At which strain along [110] under uniaxial stress does the transverse strain of KCdSb (P4/nmm) come to -0.292 %, within 0.040 %? This was determined from r2SCAN calculations in VASP. Calculations can be carried out at -1.5, -0.75, +0.75 and +1.5 % only.

At +1.5 %, a value of -0.410 % is obtained. The value so far is too low. Since a crystal that is stretched in one direction usually shrinks across it, the next run uses -0.75 %, which gives 0.220 %. From a straight line through the two most recent results, the target should be met near +1.08 %. The run was made at +0.75 %, the nearest possible setting, giving -0.209 %. No setting was found that meets the tolerance. The target of -0.292 % lies between the results for the neighbouring settings +0.75 % and +1.5 %, but neither result falls within tolerance. The closest is +0.75 %, with -0.209 %. A straight line between the two results reaches the target at about +1.06 %.